# Finding the biaxial strain in the (100) plane that gives K2BaSnO4 (C2/m) a chosen band gap

Our task is to find the biaxial strain in the (100) plane at which K2BaSnO4 (C2/m) has a band gap of 2.04 eV, within 0.02 eV. Calculations with LAK, run in VASP, will answer it. The crystal structures used here had been relaxed beforehand with PBEsol. We can carry out runs at 0, +1.2, +2.4 and +3.6 % and at no other settings.

Our first calculation is made at 0 %. It gives 2.28 eV.

Starting at an end of the range gave a value that was too high. That leaves a single direction to search in, and the next choice is +2.4 %. It yields 2.03 eV.

This result lies within the tolerance, which completes the search.